The aim is to find which of 11 crystals of space group P3m1 that contain phosphorus has a band gap of 1.29 eV, within 0.05 eV, calculating one candidate at a time with PBE in FLEUR. As input, the calculations used structures previously relaxed with PBEsol. Below, each candidate is listed with its known mean atomic mass.

| candidate | mean atomic mass (u) |
|---|---|
| Al2GaP3 | 36.10 |
| Al3AsPN | 33.47 |
| AlIn2P3 | 58.26 |
| AlGaInP3 | 50.74 |
| In6Sb4AsP | 106.82 |
| TaWMoP3 | 92.28 |
| Ga2InAsP2 | 65.19 |
| LiCrPBr | 42.45 |
| AlBPN | 20.69 |
| Ga3BiSbP | 95.15 |
| Zn2PI | 72.16 |

For crystals of space group P3m1 that contain phosphorus, earlier results indicate that band gap mostly falls where mean atomic mass is higher. The search uses this to pick candidates.

The first candidate is AlGaInP3, with a band gap of 1.16 eV. Too low. Next is LiCrPBr, whose mean atomic mass of 42.45 u is lower, with a result of 0.52 eV. This moved away from the target. Clearly mean atomic mass is not the only factor, as LiCrPBr shows, and the search continues. Since the result is too low, AlBPN is chosen next for its lower mean atomic mass of 20.69 u, and it gives 1.27 eV. This crystal is the one that was looked for, and the search ends here.